### How the thickness of a film with (001) faces changes the ionisation energy of MgF2 (rutile)

We want the ionisation energy of MgF2 (rutile) to equal 7.898 eV, within 0.010 eV. The setting we vary is the thickness of a film with (001) faces. Each run is an rVV10 calculation in VASP 6.6.1. The structures used here were not relaxed with the same method. They were relaxed beforehand with PBEsol. Keep in mind that only a few settings are available. They are 4.6, 7.6, 10.7 and 13.7 Å.

The first run is at 13.7 Å. It gives 7.947 eV. The first run sat at one end of the range of settings, and its result came out too high. That leaves settings on one side only. The next run, at 10.7 Å, gives 7.946 eV. We are getting closer. To reach the target, we go further, to 4.6 Å. This yields 7.652 eV. Runs at 4.6 Å and 10.7 Å enclose the target. The next setting, 7.6 Å, sits between them. It yields 7.896 eV. This value lies within the tolerance. The search ends after four runs.